**Finding the strain along [11-20] under uniaxial stress that gives SiGe11 (P3m1) the wanted mean nearest-neighbour distance**

The mean nearest-neighbour distance of SiGe11 (P3m1) depends on the strain along [11-20] under uniaxial stress. Target: 2.4623 Å, tolerance 0.0007 Å. Each run is a PBE calculation in the unnamed plane-wave code. Runs are possible at -1.5, -0.75, 0, +0.75 and +1.5 % only.

The first run is at 0 %. It gives 2.4739 Å.

The last result was too high. The next step follows because stretching a crystal usually moves its atoms apart. It is -1.5 %, which gives 2.4620 Å. That meets the target of 2.4623 Å within the tolerance. No further runs are needed.